**Finding the pressure at which MoSn4S10 (P-3m1) has the mean nearest-neighbour distance we want**

Here is the question. At which pressure does the mean nearest-neighbour distance of MoSn4S10 (P-3m1) reach 2.577 Å, within 0.003 Å? We answer it with rVV10 calculations in the unnamed code. Nothing between the listed points is computed. The available settings are 0, 2, 4 and 6 GPa.

The first run is at 4 GPa. It gives 2.560 Å. Right now we are too low. From physics, pressure usually brings the atoms closer together. So the next run should use 2 GPa. That run gives 2.572 Å. We moved toward the target but stopped short. The next run is at 0 GPa, further on. That gives 2.585 Å. The target 2.577 Å lies between the results for 0 GPa and 2 GPa. These two are neighbours among the settings. Neither result is within the tolerance. The closest is 2 GPa, with 2.572 Å. A straight line between the two results reaches the target at about 1.2 GPa.